## Finding the biaxial strain in the (111) plane that sets the volume per atom of CaS (rock salt)

The volume per atom of CaS (rock salt) should come to 22.08 Å³, give or take 0.04 Å³. We vary the biaxial strain in the (111) plane and compute the volume per atom with LDA in SIESTA. Calculations exist for -0.8, 0, +0.8 and +1.6 % and for no other settings.

At 0 %, the first run gives 21.73 Å³. So far the result is too low. We know that stretching a crystal usually gives it more volume. This points to +1.6 %, which gives 22.16 Å³.

The target lies between the results at 0 % and +1.6 %. So we try +0.8 %, between them. It gives 21.95 Å³. The search ends without a match. The target of 22.08 Å³ falls between the results for +0.8 % and +1.6 %, but both miss the tolerance. +1.6 % comes closest, at 22.16 Å³. Linear interpolation gives about +1.30 % for the target.

The runs appear below in the order in which they were done.

\begin{tabular}{lr}
\hline
strain (\%) & volume per atom (Å³) \\
\hline
0 & 21.73 \\
1.6 & 22.16 \\
0.8 & 21.95 \\
\hline
\end{tabular}